This section determines the biaxial strain in the (0001) plane at which Ba2NF (P-3m1) has a mean nearest-neighbour distance of 2.87 Å, within 0.01 Å, using PBE in Quantum ESPRESSO 7.5. Runs are restricted to 0, +1.5, +3 and +4.5 %, and no intermediate settings can be computed.

With the first setting, 0 %, the value is 2.80 Å. It is known that stretching a crystal usually moves its atoms apart. As the current value is too low, the next setting is +3 %, and it gives 2.84 Å. The last two runs, joined by a straight line, point to about +5.3 %. Taking the nearest setting, +4.5 %, gives 2.87 Å. With this, the search is complete after three runs.